This example searches among 11 crystals that contain titanium. The goal is a density of 4.95 g/cm³, within 0.20 g/cm³. Each run calculates one candidate with PBEsol in VASP 6.6.1.

The mean atomic mass of each candidate is already known. It is listed below.

| candidate | structure | mean atomic mass (u) |
|---|---|---|
| TiTaC | P3m1 | 80.28 |
| TiZn2Ge | P4/mmm | 62.81 |
| HfTiGe2O8 | Pm | 41.63 |
| TiNbSiGeO8 | I-4m2 | 30.79 |
| Hf2TiWO8 | Pmmm | 59.72 |
| Eu2ZrTiO6 | P4/mmm | 53.90 |
| TiGaNi2 | Heusler | 58.74 |
| Li2TiN2 | P-3m1 | 17.95 |
| KNaTiO3 | C2/c | 26.33 |
| SrCaTiRuO6 | Pmmm | 37.26 |
| Ti2NbCN2 | P-3m1 | 38.11 |

What do earlier results tell us? For crystals that contain titanium, the density is mostly higher when the mean atomic mass is higher. We pick candidates with this in mind.

The first candidate is Ti2NbCN2. Its density comes out as 6.39 g/cm³. Too high. We move to a lower mean atomic mass and choose KNaTiO3 (26.33 u). This gives 3.07 g/cm³. By a linear estimate, the target needs a mean atomic mass of about 33.00 u. The nearest crystal left is TiNbSiGeO8, with 30.79 u. Its value is 4.84 g/cm³. So this is the crystal we wanted. The search took three runs.